My aim was to find a crystal among 9 crystals with the fcc structure with a Debye temperature of 472.4 K, allowing a deviation of 10.0 K. Each candidate was calculated separately with SCAN in VASP 6.6.1. For each candidate, the volume per atom is known from earlier calculations, as shown in the following table.

```
candidate  volume per atom (Å³)
Fe                         9.84
Pd                        14.76
Ag                        16.94
Cu                        11.27
Zr                        23.20
Al                        16.05
Ni                        10.33
Ti                        17.16
Ir                        13.58
```

For crystals with the fcc structure, earlier results suggest that the Debye temperature is mostly lower when the volume per atom is larger. I used this rule to pick candidates. I began the search with Al and obtained 374.9 K. Because the result was too low, I looked for a smaller volume per atom and chose Ir at 13.58 Å³. I got 469.0 K. I took this crystal as the answer, having made two runs.